Among 12 crystals that contain arsenic, the aim is to find one whose density equals 4.599 g/cm³ to within 0.100 g/cm³. Candidates are calculated one after another with PBE in VASP. Each candidate's mean atomic mass is known in advance and appears in the following table.

```
candidate        structure  mean atomic mass (u)
AlIn2Sb2As            C2/m                 95.84
Al2In3Sb2As3           R3m                 86.67
Li2FeCoAs2           P-4m2                 46.42
Tl2Ag2AsCl          Pmn2_1                122.48
ZrCoAs        half-Heusler                 75.03
MnFeAs2O6              R3m                 35.66
Al3BSb3As              R3m                 66.49
AlCuPtAs            Pmn2_1                 90.13
In5SbAs2P2            Imm2                 90.77
Ga2InAsP2             Imm2                 65.19
Cu6SbAsS8               Pm                 52.15
AlIn4As3P2             R3m                 77.30
```

Among crystals that contain arsenic, a higher mean atomic mass mostly goes with a higher density, according to earlier results. The search makes use of this.

Starting with Tl2Ag2AsCl, the density is found to be 6.984 g/cm³.

Too high a value calls for a lower mean atomic mass, so Al2In3Sb2As3 (86.67 u) follows. It gives 4.830 g/cm³.

A linear estimate from the last two results puts the target near a mean atomic mass of 82.83 u. The nearest remaining candidate is AlIn4As3P2 (77.30 u), which yields 4.744 g/cm³.

From a linear estimate, the target corresponds to a mean atomic mass of about 61.50 u. The search continues with Ga2InAsP2, whose mean atomic mass of 65.19 u is nearest, and obtains 4.594 g/cm³.

This crystal matches the target 4.599 g/cm³, so the search stops here after four runs.